Screening films that contain tin for a target surface energy

The aim here is to find which of 14 films that contain tin has a surface energy of 0.450 J/m² within 0.040 J/m², calculating the surface energy with PET-OMAD-S in UPET for one candidate at a time.

The table below lists the mean nearest-neighbour distance of each candidate, as known from earlier calculations.

| candidate | crystal structure | film | mean nearest-neighbour distance (Å) |
|---|---|---|---|
| SnF2(001) | P4_12_12 | 6.2 Å | 2.1605 |
| Al3Sn(100) | I4/mmm | 10.6 Å | 2.9275 |
| Au2SnTe3(100) | Imm2 | 4.6 Å | 2.6704 |
| Cu3Sn(001) | Pmmn | 4.8 Å | 2.5152 |
| Mg2Sn2As3(11-20) | R3m | 6.1 Å | 2.6592 |
| SnO2(100) | P4_2/mnm | 11.9 Å | 2.0427 |
| SnTe2(001) | Pa-3 | 11.2 Å | 2.8701 |
| CuAuSn4Bi4(100) | C2 | 6.6 Å | 2.6828 |
| Si2GeSn(110) | P4/mmm | 10.9 Å | 2.6088 |
| Rb2SnCl6(111) | Fm-3m | 11.7 Å | 2.6708 |
| InNi2Sn(110) | Heusler | 9.0 Å | 2.6283 |
| TiSnO4(110) | I4_1md | 9.5 Å | 1.9046 |
| AuSn(10-10) | NiAs type | 3.8 Å | 2.7762 |
| ZnSnN2(11-20) | P-6m2 | 3.7 Å | 2.0272 |

Among films that contain tin, a larger mean nearest-neighbour distance has mostly gone along with a lower surface energy in earlier results, which served as a guide in this search.

The first candidate is SnTe2(001), whose surface energy comes out as 0.127 J/m². The value is too low, which points to a crystal with a smaller mean nearest-neighbour distance, and Si2GeSn(110), whose mean nearest-neighbour distance is 2.6088 Å, yields 0.416 J/m². This crystal meets the target within the tolerance and ends the search.